Finding the share of Ga replaced by In at which Ga3AlAs4 (P-43m) reaches a target maximum zone-centre vibration frequency

The question: at which share of Ga replaced by In does the maximum zone-centre vibration frequency of Ga3AlAs4 (P-43m) reach 351 cm⁻¹, within 2 cm⁻¹? We answer it with r2SCAN calculations in VASP. Runs are possible only at 0, 33.3, 66.7 and 100 %.

The search begins at 0 %, where the value is 361 cm⁻¹. The first run used the setting at one end of the range, and its value came out too high. Only settings on one side remain, so 33.3 % is next. It gives 352 cm⁻¹. That is close enough to 351 cm⁻¹. We stop here.